The target is a volume per atom of 16.264 Å³ for BaSrCuO3 (Imm2), with a tolerance of 0.030 Å³. We vary the biaxial strain in the (001) plane and compute each setting with SevenNet-l3i5 in SevenNet. The setup permits runs at -2.25, -1.5, -0.75 and 0 %. No intermediate or further settings enter the calculation.

At -2.25 %, the first calculation yields 15.891 Å³. The current value is too low. Since stretching a crystal usually gives it more volume, the search moves to -0.75 %, which gives 16.175 Å³.

A straight line through the two latest runs points to about -0.28 %. The closest available setting, 0 %, returns 16.324 Å³. The search ends without a match. Settings -0.75 % and 0 % sit next to each other and their results enclose 16.264 Å³, yet both miss the tolerance. The nearer one is 0 % at 16.324 Å³. Interpolating linearly between them gives roughly -0.30 %.